### Choosing the pressure for a set volume per atom in Ca2ZnN2 (I4/mmm)

The question is which pressure brings the volume per atom of Ca2ZnN2 (I4/mmm) to 14.94 Å³ within 0.10 Å³. It is answered by runs with PBEsol in Quantum ESPRESSO. Results can be obtained at 0, 4, 8 and 16 GPa only.

The first run, at 16 GPa, gives 13.62 Å³.

So far the value is too low. It is known that pressure lowers the volume per atom. This points to 4 GPa as the next setting. The result is 14.97 Å³. The result is close enough to the target. No further runs are needed.